Which of 10 crystals that contain selenium has a bulk modulus of 59.68 GPa, within 1.00 GPa? To answer this, the bulk modulus is calculated candidate by candidate at the Stillinger-Weber level using LAMMPS 22 Jul 2025.

The volume per atom of each candidate, known from earlier calculations, is listed below.

| candidate | structure | volume per atom (Å³) |
|---|---|---|
| Cd5Te4Se | I-4m2 | 32.660 |
| Hg6Se5S | R3 | 27.608 |
| ZnHgSeS | Pmm2 | 23.928 |
| Cd2Hg6Se3S5 | P3m1 | 26.109 |
| Zn6Te3SeS2 | P31m | 24.720 |
| Cd5TeSe4 | I-4m2 | 28.869 |
| Zn3Cd2Te4Se | R3m | 29.293 |
| ZnCdHgSe3 | C222_1 | 26.079 |
| ZnHg4Te4Se | I-4 | 31.428 |
| Hg6Te2Se3S | P3m1 | 29.312 |

Among crystals that contain selenium, previous calculations show that a larger volume per atom generally accompanies a lower bulk modulus. The selection is informed by this correlation. The first candidate, Zn6Te3SeS2, gives a bulk modulus of 89.28 GPa. Since the result lies above the target, the next candidate should have a larger volume per atom. The choice is ZnHg4Te4Se (31.428 Å³), giving 45.71 GPa. A straight line through the last two results places the target at a volume per atom of about 29.277 Å³. Of the remaining candidates, Zn3Cd2Te4Se (29.293 Å³) comes closest and gives 49.98 GPa. As this falls short of the target, a crystal with a smaller volume per atom is chosen next: Hg6Se5S, with 27.608 Å³, which gives 54.08 GPa. Joining the two most recent results with a straight line indicates a volume per atom of roughly 25.307 Å³. ZnCdHgSe3, at 26.079 Å³, is the closest remaining choice and returns 56.65 GPa. On the basis of the results obtained and the rule guiding the search, the sought crystal is expected to have a volume per atom between 24.720 Å³ and 26.079 Å³. None of the remaining untested candidates falls within this interval, and the search therefore ends without a match after five runs. The closest result was obtained for ZnCdHgSe3, at 56.65 GPa.